How to screen crystals that contain aluminium for a target bulk modulus

Here we look for a crystal with a bulk modulus of 44 GPa, within 6 GPa, among 14 crystals that contain aluminium. One candidate at a time is calculated with MACE-MPA-0 using MACE. Since the formation energy of each candidate was calculated earlier, we can list it right away:

| candidate | formation energy (eV/atom) |
|---|---|
| ScTaAlGa (Pmm2) | -0.33 |
| Al2RhRu (P4/mmm) | -0.93 |
| AlGaIn4Sb6 (Pm) | -0.13 |
| Al2In6Sb5As3 (C2) | -0.18 |
| ZnAl4CdO8 (C2/m) | -2.51 |
| ScAlAs2 (I4_1/amd) | -0.70 |
| AlGa8Ni6 (R-3) | -0.43 |
| MgZnAl3InO8 (Cm) | -2.58 |
| AlGa3In2N6 (Cm) | -0.42 |
| Nb6AlSnC2 (Fm-3m) | -0.31 |
| SrAl2PbO6 (P4/mmm) | -2.37 |
| Al3GaGeSb2Te (Cm) | -0.16 |
| Al2CuPt (P2_1) | -0.66 |
| MgAl4PbO8 (F-43m) | -2.66 |

What do earlier results for crystals that contain aluminium tell us? Mostly, a higher formation energy goes together with a lower bulk modulus, and we will let this guide the choice.

1. We begin with AlGa8Ni6. Its calculated bulk modulus is 126 GPa.
2. The value lies above the target. A crystal with a higher formation energy is therefore next: Al3GaGeSb2Te, whose formation energy is -0.16 eV/atom. It gives 51 GPa.
3. Next, we draw a straight line through the last two results. It meets the target near a formation energy of -0.13 eV/atom, so we take AlGaIn4Sb6, the closest remaining candidate at -0.13 eV/atom, and get 44 GPa.

This crystal matches the target, which ends the search after three runs.